The aim here is to find the share of Th replaced by Y that gives ThN (rock salt) a density of 5.9 g/cm³ within 0.3 g/cm³. All calculations were done with PBEsol in the unnamed code. Only 0, 25, 50, 75 and 100 % can be used as settings.

The first run, at 50 %, gives 9.2 g/cm³. Because the result is too high and a single point gives no direction, the next run was at 75 %. It yields 7.6 g/cm³. The change was in the right direction but too small. Going further, to 100 %, gives 6.0 g/cm³. This is within the tolerance of the target, so I stopped the search here.